### Picking one of the crystals that contain iron by its volume per atom

To find which of 9 crystals that contain iron had a volume per atom of 8.88 Å³ (tolerance 0.30 Å³), I calculated the volume per atom candidate by candidate using Quantum ESPRESSO with PBE. Each candidate's mean atomic mass was known in advance and is given here.

\begin{tabular}{lrr}
\hline
candidate & structure & mean atomic mass (u) \\
\hline
Mn2FeCuSb2 & R3m & 78.80 \\
TaFePb2O6 & Fm-3m & 74.72 \\
FeNi2AsO6 & R3 & 34.41 \\
FeAs2 & Pnnm & 68.56 \\
Mn2FeSiC & P4/mmm & 41.16 \\
Fe2O3 & R-3c & 31.94 \\
LaFeAsO & P4/nmm & 71.42 \\
ZnFeNiAu & Pmm2 & 94.22 \\
BiFeO3 & R3m & 62.56 \\
\hline
\end{tabular}

For crystals that contain iron, a higher mean atomic mass had mostly gone with a larger volume per atom in earlier results. I chose candidates with that in mind.

My first pick was LaFeAsO, with a result of 17.47 Å³. The result was above the target, so the next candidate needed a lower mean atomic mass. I chose Fe2O3 (31.94 u), which gave 8.77 Å³. That matched the target of 8.88 Å³ within the tolerance, which made this crystal the answer.